The target is an elastic constant C11 of 147.6 GPa, with a tolerance of 10.0 GPa, among 13 crystals that contain indium. Each candidate is calculated separately with r2SCAN in the unnamed plane-wave code. The table lists the formation energy for each candidate, as obtained in earlier calculations.

```
candidate             formation energy (eV/atom)
ScInCu2O4 (P-3m1)                        -1.9622
MnGaInTe4 (I-4)                          -0.4941
InPd (CsCl type)                         -0.5710
Y3Sc2InAs6 (P3m1)                        -1.4260
Sc3InN4 (Pm-3m)                          -1.5845
Y2InN3 (P-3m1)                           -1.2979
InCuO2 (R-3m)                            -1.3282
In2Cd (antifluorite)                      0.0143
InAs (zinc blende)                       -0.3948
InAgSe2 (R-3m)                           -0.4699
GaIn5As6 (P31m)                          -0.3891
In2AsP (R-3m)                            -0.1269
Sc2InN3 (P-3m1)                          -1.4129
```

Among crystals that contain indium, a higher formation energy has mostly gone with a lower elastic constant C11 in earlier results, so the next candidate is chosen accordingly.

1. The search begins with InCuO2, which gives 190.1 GPa.
2. Too high. The next candidate is Y2InN3, whose formation energy is higher at -1.2979 eV/atom, and it gives 331.3 GPa.
3. The value for Y2InN3 went away from the target despite its formation energy, so that property alone does not settle it. The search goes on from here. To bring the value down, the next candidate has a higher formation energy: GaIn5As6 (-0.3891 eV/atom). The result is 104.0 GPa.
4. Drawing a straight line through the last two results gives a formation energy of roughly -0.5634 eV/atom. The closest remaining match is InPd at -0.5710 eV/atom, with a result of 154.0 GPa.

That result is within the tolerance of the target, so this is the crystal the search was after.